Density of Ge2Sn2TeSe3 (P4/mmm) as a function of pressure

Calculations with PET-OMAD-S in UPET 0.3.1 were used to determine the pressure at which the density of Ge2Sn2TeSe3 (P4/mmm) reaches 6.23 g/cm³, within 0.01 g/cm³. No settings other than 0, 0.5, 1 and 2 GPa were considered in the calculations.

A first run is made at 0 GPa. It gives 6.16 g/cm³. The next run used 0.5 GPa, which gave 6.23 g/cm³. This setting was chosen on the side indicated by physics, since pressure raises the density and the preceding value was too low. The deviation from the target is within the tolerance. The search was therefore closed.